Selecting among crystals that contain sulfur by density of states near the Fermi level

The task is to find which of 8 crystals that contain sulfur has a density of states near the Fermi level of 0.29 states/eV per atom, within 0.01 states/eV per atom. The density of states near the Fermi level is computed with PBE in CP2K, one candidate at a time. Before these calculations, all structures had been relaxed with r2SCAN+D3(BJ).

The mean atomic mass is already known for every candidate and is listed below.

| candidate | structure | mean atomic mass (u) |
|---|---|---|
| TaPtS4 | P2/m | 84 |
| NbPtS4 | P2/m | 69 |
| ZrTaS4 | P2/m | 67 |
| ReSeS | P-3m1 | 99 |
| TaSnS4 | P2/m | 71 |
| TaWSe2S2 | P3m1 | 98 |
| NbSn2SeS5 | P3m1 | 63 |
| Sn2CS2 | I4/mmm | 63 |

Earlier results for crystals that contain sulfur show that those with a higher mean atomic mass mostly have a higher density of states near the Fermi level. We use this to guide the choice of the next candidate. First up is TaSnS4, with a calculated density of states near the Fermi level of 0.41 states/eV per atom. Too high. We move to a crystal with a lower mean atomic mass, namely NbSn2SeS5 (63 u), which gives 0.29 states/eV per atom. This crystal meets the target of 0.29 states/eV per atom within the tolerance, so it is the one we were looking for, found after two runs.